# Tuning the band gap of CdSnO3 (C2/m) through the biaxial strain in the (100) plane

For CdSnO3 (C2/m), I determine with PBEsol calculations in VASP 6.6.1 the biaxial strain in the (100) plane at which the band gap comes to 0.636 eV within 0.009 eV. The settings available to me were -2.4, -1.6, -0.8 and 0 %, and I have no results in between.

My first run, at 0 %, gives 0.747 eV. My first result, obtained at one limit of the settings, exceeded the target. With only one direction left to explore, I ran -0.8 % next and obtained 0.708 eV.

The last two runs, joined by a straight line, put the target at roughly -2.28 %. At -2.4 %, the nearest available setting, I find 0.620 eV. Since the results at -2.4 % and -0.8 % bracket the target, I choose -1.6 %, between them, and obtain 0.665 eV. No setting met the target. The target of 0.636 eV lies between the results for -2.4 % and -1.6 %, which are neighbouring settings, but neither result is within the tolerance. The closest is -2.4 %, with 0.620 eV. A linear interpolation between the two suggests the target would be reached at about -2.12 %.